The target is an in-plane stress of −10.999 GPa for Sr3HfTi2O9 (P-3m1), with a tolerance of 1.000 GPa. The setting to be varied is the biaxial strain in the (0001) plane. All runs use MACE-MPA-0 in MACE 0.3.16. Calculations are available only at the following settings: -3, -1.5, +1.5 and +3 %.

A first calculation at −1.5 % yields −5.171 GPa.

The current value is too high. We recall that more stretching needs more tensile stress. This points to −3 % as the next setting, and the calculation gives −10.765 GPa. The target of −10.999 GPa is thus met. The search required two runs.